At which thickness of a film with (110) faces does the density of states near the Fermi level of MoSiGe (I4mm) come to 0.722 states/eV per atom, within 0.010 states/eV per atom? This was determined from PBE calculations in GPAW. The available settings are limited to 4.6, 7, 9.3 and 11.6 Å.

At 4.6 Å, a value of 0.773 states/eV per atom is obtained.

The first run was made at an extreme of the available settings, and its result was too high. Only settings on one side therefore remain, so 7 Å was tried next. This gave 0.717 states/eV per atom. The target of 0.722 states/eV per atom is thus met within tolerance, and the search stops here.